# A search of crystals that contain copper for a target band gap

Our question is which of 12 crystals that contain copper has a band gap equal to 2.586 eV, within a tolerance of 0.100 eV. We answer it by calculating one candidate at a time, with HSE06 in VASP. The following table lists the known mean atomic mass of each crystal.

\begin{tabular}{lrr}
\hline
candidate & structure & mean atomic mass (u) \\
\hline
CdCu2SiTe4 & Ama2 & 97.2 \\
Ba2CuP2O8 & C2/m & 40.6 \\
Y2CuAgO4 & P-3m1 & 51.7 \\
MgCu2GeSe4 & I-4 & 67.5 \\
Cu2S & Pn-3m & 53.1 \\
ZnCuAgSiS4 & I-4 & 49.1 \\
Y2Cu2SeSO2 & Imma & 56.0 \\
Zn2AlCuTe4 & Ama2 & 91.5 \\
ZnBeGaCuS4 & I-4 & 42.0 \\
Cu2HgSnSeS3 & Cm & 77.7 \\
GaCuHg2Te4 & I-4 & 130.6 \\
Cu2HgSnS4 & I-42m & 71.8 \\
\hline
\end{tabular}

It helps to know a trend seen in earlier results for crystals that contain copper: a higher mean atomic mass usually comes with a smaller band gap. We rely on this trend when picking candidates. We begin with Zn2AlCuTe4. Its band gap comes out as 1.492 eV. Because this is too low, the next run is for MgCu2GeSe4, a crystal with a lower mean atomic mass (67.5 u). It yields 1.423 eV. Here the rule of thumb fails: the result for MgCu2GeSe4 is further from the target. The mean atomic mass is a useful guide, but not a complete one. We are below the target, so we look for a lower mean atomic mass. The choice falls on Ba2CuP2O8, with 40.6 u, which gives 3.623 eV. From a straight line through the last two results we estimate a mean atomic mass of about 53.3 u. The best match among the remaining crystals is Cu2S (53.1 u), for which we find 2.817 eV. If we draw a straight line through the last two results, we expect the target near a mean atomic mass of 56.7 u. The closest remaining crystal is Y2Cu2SeSO2 (56.0 u), which yields 2.539 eV. With this result we have found the crystal we were looking for, and no further candidates need to be examined.